Among 10 crystals of space group P4mm that contain oxygen, one with a minimum direct gap of 1.718 eV, within 0.020 eV, is to be found. Candidates are calculated one at a time with rVV10 in the unnamed plane-wave code.

Earlier calculations give the following values of mean nearest-neighbour distance for the candidates.

```
candidate   mean nearest-neighbour distance (Å)
PbTiO3                                   2.0076
GeSnO2                                   2.1611
ZnPbO2                                   2.1389
HfGe3Sn2O9                               2.0867
MgSnO2                                   2.0707
CdSn3O4                                  2.2496
ZnGeO2                                   2.0415
ZnSnO2                                   2.0912
CaSnO2                                   2.2380
SnPbO2                                   2.2807
```

Earlier results for crystals of space group P4mm that contain oxygen show that those with a larger mean nearest-neighbour distance mostly have a smaller minimum direct gap. This was used to guide the choice.

For ZnSnO2, taken first, the minimum direct gap is 1.827 eV. The value lies above the target. A larger mean nearest-neighbour distance is therefore sought, and ZnPbO2, at 2.1389 Å, gives 1.724 eV. With this, a crystal matching the target of 1.718 eV is identified. The search ends here.